Screening of crystals that contain phosphorus for a given bulk modulus

We screen 13 crystals that contain phosphorus for a bulk modulus of 114.62 GPa, with a tolerance of 5.00 GPa. Each calculation uses SevenNet-l3i5 in SevenNet 0.13.0 and treats a single candidate. For each candidate, the mean nearest-neighbour distance is known from previous calculations. These values are shown below.

| candidate | structure | mean nearest-neighbour distance (Å) |
|---|---|---|
| Al5As3P2 | R3m | 2.41 |
| B4P3N | P6_3mc | 1.76 |
| Sr2Ti2P2OF2 | I4/mmm | 2.38 |
| B4SbP3 | Amm2 | 2.01 |
| Al6PN5 | Cm | 1.94 |
| V2ZnP4O14 | P-1 | 1.60 |
| Cs2AgPBr6 | P4/mmm | 2.88 |
| GaIn3Sb2P2 | Fmm2 | 2.57 |
| Y4PTe3 | Pm-3m | 3.03 |
| Ta6P5C | P2/m | 2.37 |
| Al4P3N | P-43m | 2.12 |
| Al2GaIn5P8 | Fmm2 | 2.46 |
| AlGaAsP | I2_12_12_1 | 2.40 |

In earlier results for crystals that contain phosphorus, a larger mean nearest-neighbour distance usually accompanies a lower bulk modulus. Candidates are chosen with this in mind.

AlGaAsP is calculated first. The result is 72.69 GPa.

The value lies below the target, so we move to a smaller mean nearest-neighbour distance. B4SbP3 has 2.01 Å and gives 187.09 GPa.

By a linear estimate, the target corresponds to a mean nearest-neighbour distance of about 2.26 Å. Ta6P5C, at 2.37 Å, is the nearest remaining choice. It yields 161.49 GPa.

This exceeds the target. The next candidate has a larger mean nearest-neighbour distance. We choose Sr2Ti2P2OF2, with 2.38 Å, which yields 76.20 GPa.

A total of four runs did not yield the wanted crystal. The search rule, together with these results, points to a mean nearest-neighbour distance between 2.37 Å and 2.38 Å. None of the untried candidates has a mean nearest-neighbour distance within these bounds. The result closest to the target was that of Sr2Ti2P2OF2, at 76.20 GPa.